### Finding a target density in crystals of space group R3m that contain selenium

Which of 11 crystals of space group R3m that contain selenium has a density of 4.3 g/cm³, within 0.2 g/cm³? We calculate the density one candidate at a time with PET-MAD-S 1.6 in UPET 0.3.1.

For all candidates, the mean atomic mass is known in advance:

| candidate | mean atomic mass (u) |
|---|---|
| KNbSe3 | 73.8 |
| MgZn3HgSe5 | 81.6 |
| Cu3AsSe3S | 66.8 |
| Mg2Zn3SeS4 | 45.2 |
| Na2Li2TeSe | 44.4 |
| Zn3PbTe2Se2 | 102.1 |
| MgGeSeS | 52.0 |
| Cd3PbTe2Se2 | 119.7 |
| Zn5Cd2Se7 | 78.9 |
| NaSbTeSe | 87.8 |
| Hg3PbTe2Se2 | 152.8 |

Earlier results show a trend for crystals of space group R3m that contain selenium. A higher mean atomic mass usually comes with a higher density. We choose candidates with this in mind.

The search begins with Mg2Zn3SeS4. The result is 3.5 g/cm³. The value is below the target. We move to a higher mean atomic mass and try Cu3AsSe3S (66.8 u), which gives 5.4 g/cm³. From the last two results, a straight line gives about 54.3 u for the mean atomic mass. We take MgGeSeS (52.0 u) and get 4.2 g/cm³. That matches 4.3 g/cm³. The search ends after three runs.